### Al4C3 (R-3m): adjusting the strain along [1-100] under uniaxial stress to obtain a set band gap

This search looked for the strain along [1-100] under uniaxial stress that gave Al4C3 (R-3m) a band gap of 0.81 eV, within 0.03 eV. The band gap was calculated with PBEsol, using SIESTA. The only settings at which runs could be carried out were -4.5, -3, -1.5 and 0 %.

The first run, at 0 %, gave 1.19 eV. The value from the first run was too high, and that run had been made at one end of the range of settings. This left only settings on one side, and of these −3 % was run next, giving 0.80 eV. This met the target of 0.81 eV within the tolerance, so the search was complete.